Selecting a crystal by effective electron mass from among crystals of space group Pm

This workflow searches 16 crystals of space group Pm for an effective electron mass of 0.376 mₑ, accepting results within 0.010 mₑ. Each candidate is calculated in turn with GLLB-SC in GPAW. These calculations start from structures that had already been relaxed with PBEsol. Earlier calculations give the following values of band gap for the candidates.

| candidate | band gap (eV) |
|---|---|
| Hf2GeN4 | 2.78 |
| Al3InP4 | 2.63 |
| Si3Ge2SnN8 | 4.28 |
| Zn8Cd2TeSeS8 | 1.42 |
| HfSi3GeSnN8 | 3.54 |
| GeSn5N8 | 1.41 |
| Cd3HgSeS3 | 1.31 |
| Al3InAs4 | 2.15 |
| Mg5Zn3Cd2Te10 | 2.41 |
| Mg2Zn2Te3Se | 1.64 |
| SiGe2Sn3N8 | 2.36 |
| ZrZnAl2N4 | 4.14 |
| Al3InN4 | 3.62 |
| MgZnPI | 1.80 |
| Mg4ZnCdAs4 | 1.21 |
| ZrHfGeSnO8 | 4.32 |

Earlier results for crystals of space group Pm show that those with a larger band gap mostly have a larger effective electron mass, and this guides the choice of the next candidate.

For the first candidate, ZrHfGeSnO8, the result is 0.445 mₑ. As the value exceeds the target, a crystal with a smaller band gap is chosen next. This is Al3InN4, at 3.62 eV, and the result is 0.278 mₑ. Linear estimate for the band gap at the target: about 4.03 eV. Nearest remaining candidate: ZrZnAl2N4, at 4.14 eV, giving 0.364 mₑ. The last two results, joined by a straight line, indicate a band gap of around 4.21 eV. The closest candidate still available is Si3Ge2SnN8 (4.28 eV). Its result is 0.375 mₑ. That matches the target within the tolerance, and the search stops.